Picking a crystal with a given elastic constant C11 from crystals that contain zirconium

Using PET-OMat-S in UPET 0.3.1, we calculate the elastic constant C11 of 11 crystals that contain zirconium one by one until one comes within 10 GPa of 343 GPa. From previous calculations, we already know the formation energy of every candidate. They are listed below.

| candidate | formation energy (eV/atom) |
|---|---|
| Zr2HfIn (Heusler) | -0.0452 |
| Zr2Ga6C (Fm-3m) | 0.1099 |
| ZrTi3Nb2N6 (P4/mmm) | -1.4747 |
| ZrCr2MoN4 (P3m1) | -0.6831 |
| ZrHf4N5 (R-3m) | -1.8127 |
| Zr2Hf2CN3 (R3m) | -1.6317 |
| Zr4CN3 (Pm-3m) | -1.6245 |
| ZrNb2 (cubic Laves) | 0.0416 |
| Zr2TaWN2 (P4mm) | -0.4851 |
| BaSc2Zr (P-6m2) | 0.2732 |
| ZrNb2CN2 (P3m1) | -1.0337 |

The choice is guided by a trend seen in earlier results for crystals that contain zirconium: the ones with a higher formation energy mostly have a lower elastic constant C11.

The first candidate is BaSc2Zr, and its elastic constant C11 comes out as 69 GPa. Since that falls short, we go for a lower formation energy. ZrNb2CN2, with a formation energy of -1.0337 eV/atom, gives 434 GPa. A straight line through the last two results puts the target at a formation energy of about -0.7079 eV/atom. Of the candidates left, ZrCr2MoN4 comes nearest (-0.6831 eV/atom), and it gives 343 GPa. This crystal meets the target of 343 GPa within the tolerance, and the search ends.